### Volume per atom of SiH (P-3m1) as a function of biaxial strain in the (0001) plane

Calculations with LDA, performed in CP2K 2026.2, are used to determine the biaxial strain in the (0001) plane at which SiH (P-3m1) attains a volume per atom of 14.793 Å³, within 0.020 Å³. The admissible settings for a run are limited to -3, -2, -1 and 0 %.

At −3 %, the first run yields 14.632 Å³.

At this stage the result was too low. It is known that stretching a crystal usually gives it more volume. Accordingly, the search moved to −2 %, where the calculated value was 14.780 Å³.

As this is within the tolerance of the target value, no further runs were made. The search required two runs.